At what pressure does Al2Cu (I4/mcm) have a mean nearest-neighbour distance of 2.4890 Å, to within 0.0030 Å? I find out with calculations in SIESTA, using LDA. I can only run calculations at the following settings: 0, 3, 6 and 9 GPa.

Beginning with 3 GPa, I get 2.4681 Å.

I next try 0 GPa, because the current value is too low and pressure usually brings the atoms closer together. The run gives 2.4886 Å. This meets the target of 2.4890 Å within the tolerance, so no further run is needed.